Which of 14 crystals of three elements has a formation energy of -2.895 eV/atom, within 0.100 eV/atom? Candidates are calculated one after another with PBE+U, run in VASP 6.6.1.

Earlier calculations give the following values of volume per atom for the candidates.

| candidate | structure | volume per atom (Å³) |
|---|---|---|
| TaFeO4 | I4_1md | 11.4 |
| EuPdPb | Pnma | 26.1 |
| Li3MnF7 | R3m | 13.1 |
| Gd2Tl15Ge2 | R-3m | 32.8 |
| MnCuF4 | Cmmm | 12.6 |
| Gd2Ga3Ge4 | Cmce | 20.5 |
| Ba4VO6 | R-3c | 17.6 |
| GdTl6Fe6 | Immm | 18.8 |
| Eu3Sb2As2 | Fdd2 | 31.2 |
| YNiF6 | P4_2/mcm | 12.2 |
| Rb3FeF5 | P4/mbm | 21.0 |
| GdAlO3 | Pnma | 10.7 |
| Eu3Ag8Sn3 | Pnnm | 24.1 |
| Gd2CdP2 | Cmc2_1 | 22.9 |

Earlier results for crystals of three elements show that those with a larger volume per atom mostly have a higher formation energy. This was used to guide the choice. EuPdPb is calculated first. Its formation energy comes out as -0.604 eV/atom. The result is too high, so a crystal with a smaller volume per atom is taken next: Li3MnF7, with 13.1 Å³. It gives -2.897 eV/atom. This crystal matches the target, so the search is stopped. Total: two runs.